I searched for the pressure at which the lattice parameter a of Li3Sb (Fm-3m) is 6.16 Å, give or take 0.02 Å, using PBEsol in GPAW 26.7.0. The setup allows runs at 0, 3, 6 and 9 GPa, but not at any other setting.

I started at 0 GPa, which gave 6.51 Å.

With the current value too high, and given that pressure usually shortens the lattice parameters, the sensible next step was 6 GPa. It produced 6.22 Å.

The step was in the right direction but too short, so the next run was at 9 GPa, giving 6.12 Å.

Neither of the adjacent settings 6 GPa and 9 GPa gets within the tolerance, although 6.16 Å lies between what they give. The best of them is 9 GPa, with 6.12 Å. By linear interpolation the target would be reached at about 7.8 GPa, which is not one of the available settings.